This section looks for a crystal among 15 crystals of space group Pnma that contain oxygen whose minimum optical phonon frequency is 62.10 cm⁻¹, within 4.00 cm⁻¹. Candidates are calculated one after another with PBEsol in VASP.

From earlier calculations, the candidates have the following values of the volume per atom.

| candidate | volume per atom (Å³) |
|---|---|
| YHO2 | 11.69 |
| LiO | 8.06 |
| AlHO2 | 7.30 |
| KClO3 | 17.26 |
| ScHO2 | 9.66 |
| YGaO3 | 10.94 |
| SrHfO3 | 13.42 |
| LiScO2 | 11.53 |
| ZnSiO3 | 8.32 |
| PbCO3 | 13.30 |
| SrCO3 | 12.78 |
| GaHO2 | 8.15 |
| HfO2 | 9.66 |
| NaSbO3 | 11.48 |
| LaBO3 | 12.10 |

For crystals of space group Pnma that contain oxygen, earlier results suggest that the minimum optical phonon frequency is mostly lower where the volume per atom is larger. Candidates are chosen with this in mind.

Starting with LiScO2, the calculation gives 94.81 cm⁻¹.

The result exceeds the target. Moving to a larger volume per atom, the next candidate is SrHfO3 (13.42 Å³), which gives 85.63 cm⁻¹.

Since the value is above the target, a candidate with a larger volume per atom is chosen: KClO3, at 17.26 Å³. Its result is 34.41 cm⁻¹.

Search result: no match. Based on the results so far and the rule that guided the search, the wanted crystal should have a volume per atom between 13.42 Å³ and 17.26 Å³, but none of the untried candidates falls in that range. The closest value came from SrHfO3, at 85.63 cm⁻¹.